The question was at which biaxial strain in the (001) plane the minimum direct gap of Ga3TeSe2 (Cm) reaches 0.54 eV, within 0.01 eV. I answered it with PBE+D3(BJ) calculations in VASP 6.6.1. Keep in mind that the calculations can only be done at -3.6, -2.4, -1.2 and 0 %.

At -3.6 %, the first result was 0.48 eV.
Because the starting run was at the edge of the settings and fell short, the candidates narrowed to one side. Running -2.4 % gave 0.52 eV.
Since the last step moved toward the target without reaching it, I continued to -1.2 % and got 0.54 eV.
This lands close enough to the target of 0.54 eV, and the search ended after three runs.